**The mean nearest-neighbour distance of Si3Ge3N8 (R3) as a function of the biaxial strain in the (0001) plane**

To find the biaxial strain in the (0001) plane that brings the mean nearest-neighbour distance of Si3Ge3N8 (R3) to 1.781 Å within 0.001 Å, a series of PBE calculations was run in VASP 6.6.1. Calculations are, however, available only at 0, +0.75, +1.5 and +2.25 %, so the answer must be drawn from these settings alone.

We begin at 0 %, which gives 1.774 Å.

It is known that stretching a crystal usually moves its atoms apart. As the result obtained so far is too low, the search moves accordingly to +1.5 %, where the value is 1.787 Å.

Taking the last two results to lie on a straight line gives an estimate of about +0.81 %, and the run is made at the nearest available setting, +0.75 %. It gives 1.781 Å.

The result lies within the tolerance, so no further runs are needed.